## Matching a set value of elastic constant C33 in a screen of crystals of space group P-6m2

It was to be determined which of 15 crystals of space group P-6m2 has an elastic constant C33 of 475.23 GPa within 30.00 GPa. Candidates were calculated one after the other using MACE 0.3.16 at the MACE-MPA-0 level. Values of volume per atom from earlier calculations are collected below for all candidates.

| candidate | volume per atom (Å³) |
|---|---|
| HfNb3N4 | 11.002 |
| La2FeP2Se | 31.270 |
| WMo3N4 | 9.929 |
| LuGaGe | 19.643 |
| MgSnN2 | 13.155 |
| NdAuIrSi3 | 17.668 |
| La2CuP2Se | 30.851 |
| PtRu5 | 14.137 |
| HfTi5N6 | 9.841 |
| Mn6NiIr | 11.543 |
| RuMoCN | 10.004 |
| Nb4WC2N3 | 10.936 |
| NiPtIr6 | 14.276 |
| Fe4Sb2TeSe | 17.113 |
| RuMo3N4 | 9.883 |

Since, for crystals of space group P-6m2, a larger volume per atom has mostly been accompanied by a lower elastic constant C33 in earlier results, candidates are chosen with this in view.

The first candidate was La2FeP2Se, for which an elastic constant C33 of 101.99 GPa was obtained. The value falls short of the target. Accordingly, LuGaGe, whose volume per atom is smaller at 19.643 Å³, was calculated next and yielded 133.10 GPa. A result below the target was obtained, so RuMoCN was selected, having a smaller volume per atom of 10.004 Å³. The calculation gave 601.65 GPa. Drawing a straight line through the previous two results pointed to a volume per atom of about 12.605 Å³. Among those left, MgSnN2 (13.155 Å³) was closest. Its result was 258.86 GPa. A linear estimate from the last two results indicated a volume per atom of about 11.166 Å³. The nearest remaining candidate, HfNb3N4 (11.002 Å³), yielded 544.67 GPa. A linear estimate from the last two results placed the target at a volume per atom of about 11.525 Å³. The nearest candidate left was Mn6NiIr (11.543 Å³), which gave 324.84 GPa. The search was stopped after six runs. As follows from the results collected and the rule applied, the wanted crystal should have a volume per atom between 11.002 Å³ and 11.543 Å³. No candidate in this interval remains to be tried. Of the values obtained, 544.67 GPa for HfNb3N4 came closest to 475.23 GPa.